This search looks for the pressure at which the lattice parameter a of AlB3As2N6 (P3m1) comes to 2.632 Å, within 0.001 Å. Each run uses GFN1-xTB in tblite 0.8.0. Only the values 0, 1, 2 and 4 GPa can be sampled in the calculations.

We start at 0 GPa. The result is 2.644 Å. The last value was too high. It is known that pressure usually shortens the lattice parameters. This points to 1 GPa as the next setting. The run gave 2.641 Å. A straight line through the last two runs reaches the target at about 4.0 GPa. The nearest available setting is 4 GPa, which gives 2.632 Å. This value is close enough to the target. The search is complete after three runs.